This search covers 14 crystals of space group P3m1 that contain selenium. The goal is a maximum zone-centre phonon frequency without LO shift of 210 cm⁻¹, within 9 cm⁻¹. Candidates are calculated one at a time with PET-MAD-S 1.6 in UPET.

The mean atomic mass is already known for each candidate. The table lists it.

<table>
<tr><th>candidate</th><th>mean atomic mass (u)</th></tr>
<tr><td>Zn3Hg3Te5Se</td><td>126</td></tr>
<tr><td>Mg6TeSe2S3</td><td>44</td></tr>
<tr><td>Hg4TeSe2S</td><td>140</td></tr>
<tr><td>CdHg2Te2Se</td><td>141</td></tr>
<tr><td>Hg4TeSeS2</td><td>134</td></tr>
<tr><td>SnPb5TeSe5</td><td>140</td></tr>
<tr><td>Zn2BeSeS2</td><td>47</td></tr>
<tr><td>Cd2HgTe2Se</td><td>127</td></tr>
<tr><td>Zn3Te2Se</td><td>88</td></tr>
<tr><td>MgHg7Se2S6</td><td>111</td></tr>
<tr><td>Mg2Cd4Se3S3</td><td>69</td></tr>
<tr><td>Zn2Hg2SeS3</td><td>88</td></tr>
<tr><td>MgHgSe2</td><td>96</td></tr>
<tr><td>Cd3Te2Se</td><td>112</td></tr>
</table>

Among crystals of space group P3m1 that contain selenium, a higher mean atomic mass mostly goes with a lower maximum zone-centre phonon frequency without LO shift. This is known from earlier results. It guides the choice of candidates.

First comes Mg6TeSe2S3. The calculated maximum zone-centre phonon frequency without LO shift is 396 cm⁻¹.

The result is above the target. The next candidate should have a higher mean atomic mass. We take MgHgSe2, whose mean atomic mass is 96 u. It gives 272 cm⁻¹.

By a straight line through the last two results, we need a mean atomic mass of about 122 u. Zn3Hg3Te5Se has 126 u, the nearest value left. Its result is 215 cm⁻¹.

The tolerance is met. We have found the crystal we were looking for.